The goal is a minimum direct gap of 2.200 eV for SiSnC2 (P6_3mc), within 0.008 eV. We change the strain along [0001] under uniaxial stress and calculate the minimum direct gap with PBEsol, using VASP. Before these calculations, the structures were relaxed with a different method, PBE. You can run the calculation at -1.5, -1, -0.5 and 0 %, but at no other setting.

First we calculate at 0 %. This gives 2.042 eV. The first run used the setting at one end of the range, and its value is too low. Only settings on one side are left. The next run uses -0.5 %. It gives 2.102 eV.

We draw a straight line through the last two results. It meets the target at about -1.32 %. We run at -1.5 %, the closest setting we have, and get 2.203 eV. The result at -1.5 % is 2.203 eV. This is close enough to 2.200 eV, so we stop here.